### Search over biaxial strain in the (111) plane for a target band gap in Ge3N4 (I-43d)

We looked for the biaxial strain in the (111) plane at which Ge3N4 (I-43d) has a band gap of 2.00 eV, to within 0.03 eV, using r2SCAN in GPAW 26.7.0. Before these calculations, all structures had already been relaxed with PBEsol. The possible settings were -1.5, -0.75, 0, +0.75 and +1.5 %, and runs were restricted to these.

Starting at -0.75 %, we obtained 2.53 eV. Because the value was too high and one run gave no direction, we made a second run at +0.75 %. It came out at 2.22 eV.

From a linear estimate through the last two runs, the target lay at about +1.81 %. We ran the nearest available setting, +1.5 %, and got 2.01 eV. It lay within the tolerance, and the search stopped there.